# Selection among crystals of three elements of a crystal with a prescribed minimum direct gap

One of 9 crystals of three elements with a minimum direct gap of 0.73 eV, within a tolerance of 0.10 eV, is sought. The candidates are calculated in turn with HSEsol+SOC, using the unnamed plane-wave code. The geometries had been obtained in advance by relaxation with PBE.

The table below lists the known mean atomic mass of each candidate.

| candidate | structure | mean atomic mass (u) |
|---|---|---|
| GaAlP2 | P-4m2 | 39.66 |
| ScInN2 | R-3m | 46.95 |
| GaAlN2 | P-4m2 | 31.18 |
| ScAlN2 | R-3m | 24.99 |
| Mg2TeSe | P-6m2 | 63.80 |
| GaAlSb2 | P-4m2 | 85.06 |
| ScGaN2 | R-3m | 35.67 |
| GaAlAs2 | P-4m2 | 61.64 |
| TaBC2 | R3m | 53.95 |

Earlier results for crystals of three elements show that those with a higher mean atomic mass mostly have a smaller minimum direct gap. This is used to guide the choice of candidates. For the first candidate, GaAlAs2, the calculation gives 1.49 eV. The value is too high. The next candidate is therefore Mg2TeSe, whose mean atomic mass is higher, at 63.80 u, and for which 1.72 eV is obtained. The calculation for Mg2TeSe leads away from the target, contrary to the rule of thumb. Other factors besides the mean atomic mass must be involved, and the search is resumed. A crystal with a higher mean atomic mass is needed because the last value is too high. The choice falls on GaAlSb2 (mean atomic mass 85.06 u), which gives 0.74 eV. Since this value lies within the tolerance, the crystal is identified as the one that was sought, three runs having been made in all.